## Matching a target minimum optical phonon frequency among crystals that contain indium

Calculations with SevenNet-l3i5 in SevenNet 0.13.0 were made for one candidate after another, to find among 12 crystals that contain indium one with a minimum optical phonon frequency of 44 cm⁻¹ within 2 cm⁻¹.

Values of the volume per atom, taken from earlier calculations, were available for all candidates and are listed below.

```
candidate	volume per atom (Å³)
Al2Ga3InP6 (Pm)	21.7
In2SiSnO7 (Cm)	13.8
Y2ScInN4 (R3m)	13.6
La2In8Co (P4/mmm)	25.3
Ga3In2N5 (C2)	13.4
Al2GaIn2P5 (R3m)	22.9
AlInBi2 (R3m)	37.1
Ga2InAs2N (P3m1)	21.1
AlGaInSb3 (P3m1)	32.3
In3WMo2O12 (C2/m)	12.7
AlGaIn2As4 (P-42m)	26.6
La3InN (Pm-3m)	27.2
```

Among crystals that contain indium, a larger volume per atom had mostly gone with a lower minimum optical phonon frequency in earlier results, and the candidates were chosen accordingly.

The first candidate was AlGaIn2As4, with a minimum optical phonon frequency of 53 cm⁻¹. A result that high called for a larger volume per atom. The next candidate, La3InN, with a volume per atom of 27.2 Å³, gave 46 cm⁻¹. This crystal was the one sought, and no further candidates were examined.